Tuning the density of AlAgSe2 (I-42d) by share of Se replaced by S

The aim here is to find the share of Se replaced by S at which AlAgSe2 (I-42d) has a density of 4.6 g/cm³, to within 0.1 g/cm³. The runs were done with PET-OMAD-S in UPET 0.3.1. Bear in mind that we can only look at 0, 25, 50, 75 and 100 %, since those are the settings for which runs can be done here.

A first calculation at 0 % yields 5.0 g/cm³. The first run sat at one end of the available settings and its value came out too high. That leaves only the settings on one side, so the next run uses 25 %, which gives 4.8 g/cm³.

A straight line through the last two runs reaches the target at about 50 %. The nearest available setting is 50 %, which gives 4.6 g/cm³. This is within the tolerance of the target, so the search stops here after three runs.